## Matching a wanted density of states near the Fermi level within a set of crystals that contain lead

We search among 9 crystals that contain lead for one with a density of states near the Fermi level of 0.484 states/eV per atom. A difference of 0.010 states/eV per atom is allowed. Each candidate is calculated in turn with PBE in PySCF. The crystal structures were relaxed beforehand with r2SCAN.

The table gives the known mean atomic mass of each candidate.

| candidate | structure | mean atomic mass (u) |
|---|---|---|
| SiSn2Pb5 | P3m1 | 163 |
| HgPb2Te2Se | I4mm | 158 |
| Si3Sn6Pb | Cm | 100 |
| Ge5Pb3 | Pm | 123 |
| Ge7Pb | Pmm2 | 89 |
| GeSnPb3 | Cm | 163 |
| PdPb2 | I4/mcm | 174 |
| Ge4SnPb | I-4m2 | 103 |
| GeSnPb4 | P3m1 | 170 |

Earlier results for crystals that contain lead show a pattern. Those with a higher mean atomic mass mostly have a higher density of states near the Fermi level. We use this to choose the next candidate.

Our first choice is Ge4SnPb. The calculated density of states near the Fermi level is 0.116 states/eV per atom. Too low. We need a higher mean atomic mass, so we take PdPb2 (174 u). It gives 0.488 states/eV per atom. This crystal meets the target of 0.484 states/eV per atom. The search ends after two runs.